### Finding the right biaxial strain in the (001) plane for a target band gap of GeS2 (Ibam)

The question here: at what biaxial strain in the (001) plane does the band gap of GeS2 (Ibam) reach 3.129 eV, within 0.010 eV? We answer it with HSE06+D3(BJ) calculations in VASP 6.6.1. Before these calculations, the crystal structures were relaxed with a different method, r2SCAN+D3(BJ). In this set of calculations, runs are possible at -2.4, -1.2, 0, +1.2 and +2.4 % and nowhere in between.

Starting at 0 %, we obtain 3.074 eV.
The value is too low, and one run alone does not show the direction, so we add a run at -1.2 %. Result: 3.009 eV.
Going by a straight line through the two latest runs, the target sits at about +1.0 %. We run at +1.2 % and obtain 3.135 eV.
That meets the target, so we stop after three runs.